## Finding a target minimum direct gap among crystals of space group Pnma

Goal: pick, from 12 crystals of space group Pnma, a crystal with a minimum direct gap of 4.462 eV within 0.100 eV. The minimum direct gap comes from PBE runs in GPAW, one candidate at a time.

Earlier calculations supply the formation energy for every candidate. The table collects these values.

```
candidate	formation energy (eV/atom)
ZnSO4	-1.36
CsSrBr3	-2.13
SrI2	-1.86
NaZnF3	-2.49
CsPbI3	-1.18
BaCl2	-2.60
SrCaGe	-0.60
CsPbCl3	-1.57
Na2Te	-0.91
YScO3	-3.55
YAlO3	-3.30
Cs3ClO	-1.39
```

Earlier results for crystals of space group Pnma show that a higher formation energy mostly goes with a smaller minimum direct gap. This guides the choice of the next candidate. First, Cs3ClO yields 1.612 eV. Too low. The next choice is YAlO3, with a lower formation energy of -3.30 eV/atom, and it returns 5.761 eV. A linear estimate places the target at about -2.70 eV/atom in formation energy, so we run BaCl2, whose formation energy of -2.60 eV/atom is nearest. The result is 5.120 eV. From the last two results, a linear estimate gives a formation energy of about -1.88 eV/atom. The closest candidate left is SrI2 (-1.86 eV/atom), which gives 3.827 eV. The straight line through the two latest results hits the target near a formation energy of -2.22 eV/atom. CsSrBr3, at -2.13 eV/atom, is the nearest remaining choice and returns 4.546 eV. This crystal meets the target of 4.462 eV, so the search ends after five runs.